Bulk modulus among crystals of space group P-6m2

The candidates are 11 crystals of space group P-6m2. The goal is a bulk modulus of 99.7 GPa, within 9.0 GPa. We calculate the bulk modulus of one candidate after another, with PET-OMAD-S in UPET.

Earlier calculations provide the mean nearest-neighbour distance. The table shows it for each candidate.

```
candidate	mean nearest-neighbour distance (Å)
TaNb3N4	2.206
TiTaN2	2.168
Ba2Cu2SbP	2.783
VW3N4	2.141
Pd2SnBi	2.749
Hf2Be2AlSb	2.476
Ta6AlSnC4	2.301
ScTi6V	2.831
La2CdPtGe2	2.766
Ti4AlInN2	2.273
Zr3MoN4	2.207
```

We choose by mean nearest-neighbour distance. For crystals of space group P-6m2, a larger mean nearest-neighbour distance has mostly gone with a lower bulk modulus.

We begin with Ta6AlSnC4 and get 205.7 GPa.

Above the target. The next candidate, Hf2Be2AlSb, has a larger mean nearest-neighbour distance of 2.476 Å. It gives 111.8 GPa.

The value is too high. A larger mean nearest-neighbour distance should help, so we try Pd2SnBi (2.749 Å). It gives 104.0 GPa.

This is the crystal we were looking for.